Setting the biaxial strain in the (001) plane for a target mean nearest-neighbour distance in AuBr (P4_2/ncm)

At which biaxial strain in the (001) plane does the mean nearest-neighbour distance of AuBr (P4_2/ncm) reach 2.538 Å, to within 0.001 Å? Calculations with rev-vdW-DF2 in CP2K answer the question. The available runs cover -1.6, -0.8, 0, +0.8 and +1.6 % and nothing in between.

The first run, at 0 %, gives 2.528 Å.

The result lies below the target, and one run cannot tell whether to raise or lower the setting. A second run at +0.8 % probes this and gives 2.523 Å.

Treating the change between the last two runs as linear, we expect the target near -1.60 %. The run at -1.6 %, the nearest available, gives 2.538 Å.

With the target reached within the tolerance, no further runs are needed. In total the search took three runs.